We look for an interlayer binding energy of 0.48 J/m², within 0.01 J/m², among 11 sheets that contain selenium. Each candidate gets its own PBE+D3(BJ) calculation in VASP 6.6.1. For each candidate, the layer spacing is known from earlier calculations. The table shows these values.

```json
[
  {"candidate": "InAuSe2", "form": "turned 180°, Au over Se", "layer spacing (Å)": 6.8445},
  {"candidate": "TiSeS", "form": "turned 180°, Se over Se", "layer spacing (Å)": 5.8948},
  {"candidate": "NbSe2", "form": "turned 180°, Se over a hollow", "layer spacing (Å)": 6.1291},
  {"candidate": "ZrTeSe", "form": "turned 180°, Se over Zr", "layer spacing (Å)": 6.4596},
  {"candidate": "WSe2", "form": "parallel, Se over Se", "layer spacing (Å)": 7.0243},
  {"candidate": "GaSbSe2S", "form": "turned 180°, Se over Sb", "layer spacing (Å)": 9.1932},
  {"candidate": "WTeSe", "form": "parallel, Te over a hollow", "layer spacing (Å)": 6.6280},
  {"candidate": "Sc2CdSe4", "form": "parallel, Se over Sc", "layer spacing (Å)": 12.7785},
  {"candidate": "GeSeS", "form": "turned 180°, S over Se", "layer spacing (Å)": 6.5778},
  {"candidate": "MoSe2", "form": "turned 180°, Se over Mo", "layer spacing (Å)": 6.3826},
  {"candidate": "ZnSnSe2", "form": "parallel, Se over Se", "layer spacing (Å)": 8.5335}
]
```

For sheets that contain selenium, layer spacing and interlayer binding energy mostly move in opposite directions in earlier results. A larger layer spacing thus points to a lower interlayer binding energy. This rule is limited to sheets that contain selenium.

ZnSnSe2 is calculated first and gives 0.21 J/m². Too low. Next comes TiSeS, whose layer spacing is smaller at 5.8948 Å. Its result is 0.48 J/m². This crystal is the one we were looking for. The search ends after two runs.